### Finding the strain along [010] under uniaxial stress that gives ZnHgS2 (Cm) the wanted minimum direct gap

Using HSE06@PBE in GPAW, I search for the strain along [010] under uniaxial stress at which the minimum direct gap of ZnHgS2 (Cm) equals 1.36 eV, within 0.01 eV. All structures come from an earlier relaxation with r2SCAN. I can only run the calculation at the following settings: -3, -1.5, 0, +1.5 and +3 %.

The first run, at +3 %, gives 1.52 eV.

At the extreme setting I started from, the result was too high. With just one direction left open, +1.5 % is next, and it gives 1.49 eV.

The last step went the right way but not far enough, so I go further, to -1.5 %. It gives 1.41 eV.

If I draw a straight line through the last two results, it meets the target near -3.4 %. I run the closest available setting, -3 %, and obtain 1.36 eV.

This is within the tolerance, so the search ends here.